Which of 14 crystals of two elements has a density of 6.4 g/cm³, within 0.3 g/cm³? The density is calculated for one candidate at a time with PET-OMat-S in UPET. The table below lists the mean atomic mass of each candidate, which is already known.

| candidate | structure | mean atomic mass (u) |
|---|---|---|
| TbBi | rock salt | 184.0 |
| Li2Bi | cubic Laves | 74.3 |
| SnTe2 | Fd-3m | 124.6 |
| LiIn2 | CdI2 type | 78.9 |
| CsH | CsCl type | 67.0 |
| TaW4 | R-3m | 183.3 |
| CrAl5 | R-3c | 31.2 |
| Co2Ni5 | Immm | 58.8 |
| Ta2O5 | Pbam | 63.1 |
| TeO2 | P4_32_12 | 53.2 |
| RbBr | rock salt | 82.7 |
| Y3Pd4 | R-3 | 98.9 |
| Cu8Pt | I4/mmm | 78.2 |
| PdSn | Pnma | 112.6 |

To decide which candidate to try, we use what is known about crystals of two elements. Earlier results show that those with a higher mean atomic mass mostly have a higher density.

1. Starting with Li2Bi, we obtain 5.8 g/cm³.
2. This is too low, so the next candidate should have a higher mean atomic mass. We take RbBr, whose mean atomic mass is 82.7 u. It gives 3.2 g/cm³.
3. Against the expected tendency, RbBr moved the result away from the target. The mean atomic mass alone does not determine the outcome. The search goes on. To raise the result, we choose a higher mean atomic mass. The candidate SnTe2 (124.6 u) gives 6.2 g/cm³.

This crystal meets the target of 6.4 g/cm³ within the tolerance. The search ends here, after three runs.